This section locates the share of Cr replaced by Mo at which the calculated density of NbCr2 (cubic Laves) equals 8.085 g/cm³, within 0.070 g/cm³. All runs use PBEsol in the unnamed plane-wave code. The accessible settings are restricted to 0, 25, 50, 75 and 100 %.

Starting from 75 %, the calculation gives 9.125 g/cm³. This is too high, and one run does not show which direction lowers it. A second run at 50 % gives 8.802 g/cm³.

The last step went in the right direction but not far enough, so 25 % is next. It gives 8.450 g/cm³. The step was too small, though correctly directed. The next run, at 0 %, gives 8.067 g/cm³. No further adjustment is required, as this result meets the tolerance.